The volume per atom of AlGa3AsP3 (R3m) is to be brought to 19.6 Å³, within 0.1 Å³, by choosing the biaxial strain in the (11-20) plane. Each run is a PBEsol calculation in VASP. The available settings are -4.5, -3, -1.5 and 0 %. Runs cannot be performed anywhere else.

A first calculation at -3 % yields 19.9 Å³.
At present the value is too high. It is known that stretching a crystal usually gives it more volume, so the search moves to -4.5 %. This gives 19.6 Å³.
That is close enough to the target, so we stop here.